Which of 15 crystals that contain silver has an elastic constant C33 of 338.6 GPa, within 10.0 GPa? To find out, we calculate the elastic constant C33 of one candidate after another with PET-OMAD-S in UPET. Earlier calculations provide the formation energy for every candidate, as summarised below.

```
candidate	structure	formation energy (eV/atom)
LiIn2AgSe4	I-4	-0.60
LaAg3Si2	P6/mmm	-0.20
AlGaAg2Se4	I-4	-0.49
LiAgSe	P4/mmm	-0.39
SrGa2Ag3	P6/mmm	-0.27
InCuAg2	P-6m2	0.13
InCuAgPd	P3m1	0.00
Al3Ag	P4/mmm	-0.04
Al4Ag3	I4/mmm	-0.03
AgW4	I4/m	0.42
In4CuAg	I422	-0.02
AgIr3	P4/mmm	0.18
CuAg3Au2Sn6	R-3	-0.08
MgAg2SnS4	I-4	-0.55
InAgI2	I4/mcm	-0.42
```

In earlier results for crystals that contain silver, crystals with a higher formation energy were mostly found to have a higher elastic constant C33. This is taken into account when selecting the next candidate.

The first candidate is AgW4, and its elastic constant C33 comes out as 374.5 GPa. This is too high, so a crystal with a lower formation energy is next: AgIr3, whose formation energy is 0.18 eV/atom. It gives 340.7 GPa. This is the crystal that was looked for, so the search ends here.